## Tuning the strain normal to the plane of TiO2 (rutile) by biaxial strain in the (001) plane

We looked for the biaxial strain in the (001) plane at which TiO2 (rutile) has a strain normal to the plane of 1.002 %, to within 0.100 %, using PBEsol in the unnamed code. The possible settings were -1.5, -0.75, +0.75 and +1.5 %, and runs were restricted to these.

At -0.75 %, the first calculation gave 0.508 %. Because a crystal that is stretched in a plane usually gets thinner across it and the last result was too low, the next setting followed directly: -1.5 %. Its run gave 1.048 %. It lay within the tolerance, and the search stopped there. Interpolated between the runs, exactly 1.002 % would be reached at about -1.436 %.